Which of the 13 crystals that contain gallium has a formation energy of -0.8452 eV/atom, to within 0.0400 eV/atom? The formation energy is calculated for one candidate at a time with PBEsol in Quantum ESPRESSO. The candidates, with their known values of mean atomic mass, are as follows.

| candidate | mean atomic mass (u) |
|---|---|
| Ga3SbAsP (Pmm2) | 72.80 |
| YScGa4N6 (Cm) | 41.40 |
| Sc2Ga3InN6 (P31m) | 41.50 |
| AlGa3PN3 (Cm) | 38.64 |
| GaIn4N5 (R3m) | 59.90 |
| LiGaO2 (Imma) | 27.17 |
| ScAl3Ga4N8 (Pm) | 32.30 |
| AlGaSe3 (Cm) | 66.72 |
| Ga2InN3 (Cmc2_1) | 49.38 |
| GaIn2Sb3 (Imm2) | 110.77 |
| AlGa3Sb4 (P3m1) | 90.40 |
| Al5GaN6 (C2/m) | 24.06 |
| Al2Ga3InP6 (P3m1) | 46.98 |

Earlier results for crystals that contain gallium show that those with a higher mean atomic mass mostly have a higher formation energy, and this guides the choice of the next candidate.

The search starts with ScAl3Ga4N8. Its formation energy comes out at -1.0476 eV/atom. Since the value is too low, Sc2Ga3InN6 is tried next because of its higher mean atomic mass of 41.50 u. Its result is -0.8414 eV/atom. With this result inside the tolerance, the crystal sought has been found.